The aim is to identify, among 11 crystals that contain rubidium, a crystal whose band gap is 4.19 eV within 0.20 eV. Candidates are calculated sequentially with PBEsol, using CP2K 2026.2. The calculations used structures previously relaxed with r2SCAN.

Known values of the mean atomic mass are available for all candidates and are given in the following table.

```
candidate           structure  mean atomic mass (u)
RbAsF6                    R-3                 34.30
Rb3K3Bi2                P-6m2                 98.96
RbMgF3       cubic perovskite                 33.35
RbKNb2O6                  R3m                 40.64
Rb2YAgCl6               Fm-3m                 58.04
RbV2O5                   Pmmn                 33.42
RbSrCO3F                P-6m2                 36.01
RbAuI3                   C2/m                132.63
Rb2Au2I3Cl3                P1                105.19
Rb2Pd3Se4                Fddd                 89.56
Rb3Cr2Cl9            P6_3/mmc                 48.53
```

The selection relies on a trend seen in earlier results for crystals that contain rubidium: a higher mean atomic mass mostly accompanies a smaller band gap. The search begins with RbAuI3, which gives 0.70 eV. With the value too low, the next choice is Rb3K3Bi2, whose mean atomic mass of 98.96 u is lower. The calculation gives 0.00 eV. The result for Rb3K3Bi2 moved away from the target, contrary to the rule of thumb, so the mean atomic mass alone does not determine the outcome. The search continues. Since the value falls short of the target, the search moves to a lower mean atomic mass and takes RbSrCO3F (36.01 u). Its result is 4.13 eV. This lies within the tolerance, which identifies this crystal as the one sought.